Among 15 films with (11-20) faces, one with a surface energy of 2.0 J/m² is wanted. Results within 0.1 J/m² count as a match. The surface energy comes from PET-OMat-S+D3(BJ) calculations in UPET, done for one candidate after another. The next table shows one value per candidate. It is the mean nearest-neighbour distance, taken from earlier calculations.

<table>
<tr><th>candidate</th><th>crystal structure</th><th>film</th><th>mean nearest-neighbour distance (Å)</th></tr>
<tr><td>Al2Ga3P5(11-20)</td><td>R3m</td><td>3.9 Å</td><td>2.3057</td></tr>
<tr><td>Al3SbAs2(11-20)</td><td>P3m1</td><td>4.1 Å</td><td>2.4545</td></tr>
<tr><td>In5SbP4(11-20)</td><td>R3m</td><td>8.5 Å</td><td>2.5742</td></tr>
<tr><td>ZnHgO2(11-20)</td><td>P3m1</td><td>8.3 Å</td><td>1.9845</td></tr>
<tr><td>ScAl2InN4(11-20)</td><td>P3m1</td><td>6.6 Å</td><td>1.9218</td></tr>
<tr><td>Cd3TeSeS(11-20)</td><td>P3m1</td><td>6.5 Å</td><td>2.5955</td></tr>
<tr><td>Al2InN3(11-20)</td><td>P3m1</td><td>6.5 Å</td><td>1.8766</td></tr>
<tr><td>MgZn2S3(11-20)</td><td>R3m</td><td>7.7 Å</td><td>2.3065</td></tr>
<tr><td>InSb(11-20)</td><td>wurtzite</td><td>4.6 Å</td><td>2.8197</td></tr>
<tr><td>AlGa2Sb3(11-20)</td><td>P3m1</td><td>8.8 Å</td><td>2.6606</td></tr>
<tr><td>InBSbP(11-20)</td><td>P3m1</td><td>5.8 Å</td><td>2.1525</td></tr>
<tr><td>ScGaInN3(11-20)</td><td>P3m1</td><td>6.3 Å</td><td>2.0461</td></tr>
<tr><td>ZnTe(11-20)</td><td>wurtzite</td><td>8.6 Å</td><td>2.6029</td></tr>
<tr><td>Ga4InSbAs4(11-20)</td><td>R3m</td><td>6.2 Å</td><td>2.5022</td></tr>
<tr><td>CdSnO3(11-20)</td><td>R-3</td><td>11.0 Å</td><td>2.0883</td></tr>
</table>

Earlier results for films with (11-20) faces show a trend. Those with a larger mean nearest-neighbour distance mostly have a lower surface energy. We use this to guide the choice.

1. The first crystal to be calculated is InBSbP(11-20). It gives 0.8 J/m².
2. The last result is below the target. So I looked for a smaller mean nearest-neighbour distance. ScAl2InN4(11-20) has a mean nearest-neighbour distance of 1.9218 Å and gives 1.8 J/m².
3. The value lies below the target. A crystal with a smaller mean nearest-neighbour distance is therefore next. This is Al2InN3(11-20), at 1.8766 Å. The result is 1.9 J/m².

This crystal meets the target. No further candidates need to be checked.